Problem: at which biaxial strain in the (001) plane does the maximum zone-centre phonon frequency without LO shift of Cu2H2SO (Pm) reach 3479.95 cm⁻¹, within 0.90 cm⁻¹? Calculations with MACE-MPA-0 in MACE 0.3.16 answer this. Only the following settings are available for calculation: -1.6, -0.8, 0, +0.8 and +1.6 %.

The search begins at 0 %, where the value is 3471.40 cm⁻¹.

The value is too low, and the direction is not yet known. A second run at -0.8 % gives 3466.24 cm⁻¹.

Fitting a straight line to the last two runs gives roughly +1.33 %. The closest setting is +1.6 %, where the value is 3480.33 cm⁻¹.

This meets the target 3479.95 cm⁻¹ within the tolerance. The search ends, having taken three runs.